This section asks which of 12 crystals of two elements reaches a mean nearest-neighbour distance of 2.56 Å, to within 0.03 Å. Candidates are calculated one by one with PBEsol in VASP. For all candidates, the mean atomic mass is known in advance. It is listed in the following table.

```
candidate  structure  mean atomic mass (u)
AlH3           Fd-3m                     8
CaPd       CsCl type                    73
FeRh       CsCl type                    79
Ti3N          P6_322                    39
Al3Sn       P6_3/mmc                    50
VAu3          P4/mmm                   160
MgBr2         rutile                    61
TiMo            R-3m                    72
Nb3Au           Cmmm                   119
BaO2        fluorite                    56
SrF2            Pnma                    42
YPt5          P6/mmm                   177
```

The choice of candidates rests on earlier results for crystals of two elements. In these, the mean nearest-neighbour distance is mostly larger where the mean atomic mass is higher.

The first calculation is for YPt5. It yields a mean nearest-neighbour distance of 2.72 Å. The result is above the target. The next candidate, VAu3, has a lower mean atomic mass of 160 u and gives 2.76 Å. The rule of thumb fails for VAu3, whose result moved away from the target. The mean atomic mass does not determine everything. Since the result is too high, FeRh is chosen next for its lower mean atomic mass of 79 u. It yields 2.57 Å. The result meets the target of 2.56 Å within the tolerance. This crystal is the one sought, and the search ends after three runs.